# Finding a crystal with a given ionisation energy among single layers

The question here is which of 12 single layers has an ionisation energy of 6.546 eV, within 0.080 eV. The ionisation energy is calculated with HSEsol in VASP, one candidate at a time. Before these calculations, all structures had been relaxed with PBEsol. The band gap of each candidate is known from earlier calculations and is listed below.

| candidate | band gap (eV) |
|---|---|
| W3MoTe8 | 1.644 |
| NbReMo2S8 | 2.220 |
| BAs | 1.163 |
| Bi4Sb2Te4S5 | 0.979 |
| SnPHS3 | 2.788 |
| NiCl2O8 | 5.347 |
| ZrHfTiSnS8 | 1.449 |
| Zr2Hf2TeSe3S4 | 0.619 |
| AgBiCl4 | 2.887 |
| HfTeS | 0.802 |
| BiSbSe3 | 1.063 |
| Sc2TeSe2 | 1.726 |

In earlier results for single layers, the ionisation energy was mostly higher when the band gap was larger. The next candidate is chosen with this in mind. First we calculate BAs, which gives 5.227 eV. The value lies below the target. The next candidate, SnPHS3, has a larger band gap of 2.788 eV and yields 6.287 eV. A straight line through the two latest results meets the target at a band gap of about 3.185 eV, so the next candidate is AgBiCl4, at 2.887 eV. It yields 7.280 eV. No candidate was found. Going by the results collected and the rule used to choose candidates, a crystal that meets the target would have a band gap between 2.788 eV and 2.887 eV. None of the candidates still untried falls there. The best result, 6.287 eV, belongs to SnPHS3.